Which of 9 crystals of space group P3m1 has an elastic constant C44 of 32 GPa, within 1 GPa? We answer this by calculating candidates one by one with r2SCAN in GPAW 26.7.0.

Earlier calculations give the volume per atom for every candidate, as listed in the following table.

| candidate | volume per atom (Å³) |
|---|---|
| ZnHgSeS | 24.32 |
| Al3In3As5P | 25.13 |
| Cd4TeSeS2 | 28.42 |
| HgCdTe2 | 35.29 |
| AlGa2SbAs2 | 24.98 |
| Zn2HgTe2S | 27.50 |
| ZnCdHgTe3 | 32.90 |
| MgCdHgTe3 | 34.76 |
| MgHg2S3 | 25.08 |

Since earlier results for crystals of space group P3m1 show that a larger volume per atom mostly goes with a lower elastic constant C44, this trend serves as a guide in the search.

1. A first calculation for Zn2HgTe2S yields an elastic constant C44 of 18 GPa.
2. Being below the target, this points to a smaller volume per atom, so we try AlGa2SbAs2 at 24.98 Å³. It yields 36 GPa.
3. A straight line through the last two results puts the target at a volume per atom of about 25.54 Å³. Of the remaining candidates, Al3In3As5P comes nearest with 25.13 Å³, and it gives 32 GPa.

With 32 GPa, Al3In3As5P reaches the target of 32 GPa, and we stop after three runs.